## Which share of Zn replaced by Cd gives MgZn5O6 (P3m1) the wanted band gap

This entry searches for the share of Zn replaced by Cd at which MgZn5O6 (P3m1) has a band gap of 0.14 eV, within 0.05 eV. All runs use AM05 in SIESTA 5.4.2. Geometries were not relaxed here. They were taken from a relaxation with PBE. Runs are available only at 0, 20, 60 and 80 %.

The first run is at 20 %. It gives 0.47 eV. This is above the target. To find the direction, a second run is made at 0 %. It gives 1.16 eV.

The last step moved away from the target. A run on the other side, at 60 %, gives 0.28 eV. That step was too small. The next run goes further, to 80 %. It gives 0.16 eV. This is within the tolerance. The search ends.